We determine the share of S replaced by Se at which LiS (P6_3/mmc) has a lattice parameter a of 4.1266 Å. The tolerance is 0.0100 Å. Calculations use r2SCAN as implemented in VASP. Calculations are available only at 0, 25, 50, 75 and 100 %.

We start at 0 %. This gives 3.9596 Å.

Starting from the end of the range gives a value that falls short of the target. All remaining settings lie on one side. The next choice is 50 %, giving 4.0733 Å.

A linear estimate from the last two runs points to about 73 %. We run the closest available setting, 75 %. This yields 4.1297 Å.

This agrees with the target within the tolerance, and the search ends.